Search over pressure for Co2Ge (P6_3/mmc): the lattice parameter a should come to 3.851 Å within 0.005 Å. Calculations: PET-MAD-S 1.6, UPET. The available settings are 0, 5, 10 and 20 GPa, and no runs can be made at other values.

At 0 GPa the calculation gives 3.946 Å. Current value: too high. It is known that pressure usually shortens the lattice parameters. This points to 10 GPa as the next setting, and it gives 3.894 Å.

On a straight line through the last two runs, the target falls at about 18.3 GPa. The run at 20 GPa, closest to that, gives 3.851 Å. That lies close enough to the target of 3.851 Å, and the search stops here after three runs.

All runs described above are listed below in the order in which they were made.

| pressure (GPa) | a (Å) |
|---|---|
| 0 | 3.946 |
| 10 | 3.894 |
| 20 | 3.851 |